### Which of the crystals of space group P2/m has the wanted band gap

Among 11 crystals of space group P2/m, which one reaches a band gap of 1.803 eV, to within 0.070 eV? Candidates are calculated one by one with r2SCAN in GPAW. Structural relaxation was done beforehand with PBEsol.

Each candidate's mean atomic mass is already available and appears in the table below.

| candidate | mean atomic mass (u) |
|---|---|
| ScAlGaInN4 | 39 |
| CrMoGe2S2 | 60 |
| Y2GaInN4 | 52 |
| NiCuSe2S2 | 57 |
| Al2CuPt | 78 |
| ScGaInBN4 | 37 |
| GaIn3Cu4O8 | 50 |
| Y3Sc2InN6 | 46 |
| Na3Co3GeO8 | 30 |
| W3Mo | 162 |
| Al2NiCu | 44 |

Earlier results for crystals of space group P2/m show that those with a higher mean atomic mass mostly have a smaller band gap. This guides the choice of the next candidate.

I start with NiCuSe2S2, which gives 0.000 eV.

Since the value is too low, a lower mean atomic mass is needed. ScGaInBN4 has 37 u and gives 1.778 eV.

That matches the target of 1.803 eV, and the search stops after two runs.